Search for a given electron affinity among films that contain phosphorus

Which of 13 films that contain phosphorus has an electron affinity of 3.92 eV, within a tolerance of 0.04 eV? To answer this, the electron affinity is computed for each candidate in turn with PBE in CP2K. Prior to these calculations, the structures were relaxed with PBEsol.

Earlier calculations provide the band gap of each candidate, as listed in the following table.

```
candidate          crystal structure    film  band gap (eV)
Al6SbAs3P2(10-10)               P31m  12.0 Å            1.6
BaNaP(10-10)                   P-62m  20.4 Å            0.6
AlIn2SbP2(010)                  Imm2  10.6 Å            0.4
AgP2(001)                     P2_1/c  14.2 Å            0.3
In3AsPN(11-20)                  P3m1   6.0 Å            0.5
In3AsP2(11-20)                  P3m1   6.3 Å            0.6
GaInP2(110)                    I-42d   4.0 Å            1.8
In3SbAsP(11-20)                 P3m1   6.5 Å            0.4
Ga2AsP(010)                       Cm  11.7 Å            1.3
GaIn3As2P2(010)                   Cm   4.2 Å            1.7
ScAl2P3(11-20)                 P-6m2   3.6 Å            0.5
Al6Sb3As2P(010)                   Cm  18.7 Å            0.5
B2PN(11-20)                     P3m1   7.2 Å            1.0
```

The choice of candidates rests on earlier findings for films that contain phosphorus, according to which their band gaps and electron affinities mostly vary in opposite directions.

Starting with GaInP2(110), the calculated electron affinity amounts to 3.78 eV. Since the value falls short of the target, the search turns to a crystal with a smaller band gap, namely GaIn3As2P2(010) (1.7 eV). The result is 3.66 eV. The calculation for GaIn3As2P2(010) departs from the target rather than approaching it. This indicates that other factors besides the band gap play a part. The search goes on. As the result is too low, Ga2AsP(010) is chosen next, its band gap of 1.3 eV being smaller. It produces 3.91 eV. Accordingly, this is the crystal sought, and no further candidates need to be examined.